The question here is which share of La replaced by Zr gives LaSi (Cmcm) a lattice parameter c of 6.56 Å, to within 0.01 Å. Calculations with PET-OMAD-S, run in UPET, are used to answer it. Calculations are available only at the following settings: 0, 6.25, 12.5 and 25 %.

We begin at 6.25 %, which yields 6.61 Å.
The value lies above the target, and a single point does not tell the direction, so we try 0 % next and obtain 6.66 Å.
From the last two results a linear estimate of 12.5 % follows. The nearest available setting to this is 12.5 %, which gives 6.56 Å.
That is within the tolerance, and no further run is needed.